## Screening point defects in crystals that contain sulfur for a target change in volume per atom

Among 13 point defects in crystals that contain sulfur, I looked for one with a change in volume per atom of −1.97 % within 0.10 %, calculating the change in volume per atom with PBE+D3(BJ) in Quantum ESPRESSO for one candidate at a time. Earlier calculations provide the distance to the site's neighbours for each of the candidates. These values are collected in the table below.

```json
[
  {"candidate": "Ga4TeSe2S", "crystal structure": "P3m1", "defect": "25% P", "mean distance to neighbours (Å)": 2.30},
  {"candidate": "Sn4Te2Se5S", "crystal structure": "P3m1", "defect": "25% Bi", "mean distance to neighbours (Å)": 3.00},
  {"candidate": "Bi4SeS", "crystal structure": "P-3m1", "defect": "Te-doped, cell of 36 atoms", "mean distance to neighbours (Å)": 3.11},
  {"candidate": "BiSI", "crystal structure": "Pnma", "defect": "Se-doped, cell of 24 atoms", "mean distance to neighbours (Å)": 2.81},
  {"candidate": "Sb2Te2S", "crystal structure": "P1", "defect": "Bi-doped, cell of 30 atoms", "mean distance to neighbours (Å)": 2.78},
  {"candidate": "GaIn3Se2S2", "crystal structure": "P3m1", "defect": "12.5% Cl, −3% biaxial strain in the (0001) plane", "mean distance to neighbours (Å)": 2.59},
  {"candidate": "Sb2AsS2", "crystal structure": "C2/m", "defect": "Te-doped, cell of 30 atoms", "mean distance to neighbours (Å)": 2.83},
  {"candidate": "Al4TeSeS2", "crystal structure": "P3m1", "defect": "Ge-doped, cell of 32 atoms", "mean distance to neighbours (Å)": 2.52},
  {"candidate": "Cd6TeS5", "crystal structure": "P3m1", "defect": "16.7% Li", "mean distance to neighbours (Å)": 2.46},
  {"candidate": "BeGeS3", "crystal structure": "R3m", "defect": "B-doped, cell of 35 atoms", "mean distance to neighbours (Å)": 2.64},
  {"candidate": "Ga6In2Se5S3", "crystal structure": "P3m1", "defect": "16.7% Cd", "mean distance to neighbours (Å)": 2.62},
  {"candidate": "GaAgSO", "crystal structure": "Pmm2", "defect": "25% Cl", "mean distance to neighbours (Å)": 2.58},
  {"candidate": "Al2SeS", "crystal structure": "P-6m2", "defect": "Br-doped, cell of 32 atoms", "mean distance to neighbours (Å)": 2.64}
]
```

The choice of candidates was guided by earlier results for point defects in crystals that contain sulfur, in which a larger distance to the site's neighbours was mostly accompanied by a larger change in volume per atom.

1. I began with Bi-doped Sb2Te2S and found a change in volume per atom of 0.73 %.
2. Since the result is above the target, the next candidate was Ga4TeSe2S with 25% P, with a smaller distance to the site's neighbours of 2.30 Å. This gave −1.99 %.

This matches the target of −1.97 % within the tolerance, so the search ended here after two runs.